At which strain along [1-100] under uniaxial stress does the band gap of HfSiC2 (P3m1) reach 1.094 eV, within 0.008 eV? We answer this with calculations using PBEsol in GPAW 26.7.0. For this question, the set of allowed settings is fixed: -2.4, -1.6, -0.8 and 0 %.

The first run, at -2.4 %, gives 0.986 eV. The result of the first run, made at the edge of the range of settings, was below the target. This leaves settings on one side only. Of these, -1.6 % is run next, with the result 1.033 eV. A straight line through the last two runs reaches the target at about -0.56 %. The nearest available setting is -0.8 %, and it gives 1.089 eV. No further runs are needed, because this value is within the tolerance. In total, the search took three runs.

The following table summarizes every run above, listed in the sequence in which it was done.

| strain (%) | band gap (eV) |
|---|---|
| -2.4 | 0.986 |
| -1.6 | 1.033 |
| -0.8 | 1.089 |